The aim is to find which of 16 crystals that contain nitrogen has a mean nearest-neighbour distance of 2.1205 Å, within 0.0200 Å. The mean nearest-neighbour distance is calculated with LDA in Quantum ESPRESSO, one candidate at a time.

Each candidate's mean atomic mass is already available, as listed below.

<table>
<tr><th>candidate</th><th>structure</th><th>mean atomic mass (u)</th></tr>
<tr><td>TaNbCN</td><td>R3m</td><td>75.0</td></tr>
<tr><td>CaTiN2</td><td>I-42d</td><td>29.0</td></tr>
<tr><td>BeCdNCl</td><td>P3m1</td><td>42.7</td></tr>
<tr><td>CaMg2AsN</td><td>P4/mmm</td><td>35.5</td></tr>
<tr><td>Nb2CN</td><td>P4/mmm</td><td>53.0</td></tr>
<tr><td>YAlN2</td><td>R-3m</td><td>36.0</td></tr>
<tr><td>TaNbVN3</td><td>P3m1</td><td>61.1</td></tr>
<tr><td>Hf4TiN5</td><td>I4/mmm</td><td>83.2</td></tr>
<tr><td>Al2InAsN2</td><td>I-4m2</td><td>45.3</td></tr>
<tr><td>MgGeN2</td><td>I-42d</td><td>31.2</td></tr>
<tr><td>Al2BAsN2</td><td>I-4m2</td><td>28.0</td></tr>
<tr><td>Ti2MoCN2</td><td>I4/mmm</td><td>38.6</td></tr>
<tr><td>HfSi2Ge3N8</td><td>C2</td><td>40.3</td></tr>
<tr><td>La3InN</td><td>Pm-3m</td><td>109.1</td></tr>
<tr><td>ZrHf4N5</td><td>I4/mmm</td><td>87.5</td></tr>
<tr><td>MgSnN2</td><td>P3m1</td><td>42.8</td></tr>
</table>

In crystals that contain nitrogen, earlier results link a higher mean atomic mass mostly to a larger mean nearest-neighbour distance. This trend guides which candidate comes next.

We start with MgGeN2, which gives 1.9099 Å. This is too low, so a crystal with a higher mean atomic mass is next: TaNbVN3, at 61.1 u. It gives 2.1334 Å. The result is within tolerance, and the search ends with this crystal after two runs.